AlCu (P4/mmm): mean nearest-neighbour distance against thickness of a film with (110) faces

At which thickness of a film with (110) faces does the mean nearest-neighbour distance of AlCu (P4/mmm) reach 2.5494 Å, within 0.0007 Å? Calculations with PET-OMAD-S in UPET answer this. Calculations can be done for 5.9, 7.9, 9.8 and 11.8 Å and for no other setting.

The first run, at 11.8 Å, gives 2.5644 Å. The first run at an extreme setting gave a value that was too high. This leaves settings on one side only. We therefore try 7.9 Å. The result is 2.5534 Å. Not far enough yet. Continuing in the same direction to 5.9 Å gives 2.5498 Å. This is within the tolerance of the target, 2.5494 Å. The search ends here, after three runs.